The pressure is sought at which Sr2ZrPbO6 (Fm-3m) has a minimum direct gap of 3.14 eV, within 0.03 eV, using calculations with SCAN in VASP. No settings other than 0, 2.5, 5 and 7.5 GPa were accessible to the calculations.

A first calculation at 7.5 GPa gives 3.48 eV. The value from the first run, made at an extreme setting, exceeds the target. With the search thus confined to one side, 2.5 GPa follows and gives 3.15 eV. This lies within the tolerance, and the search ends after two runs.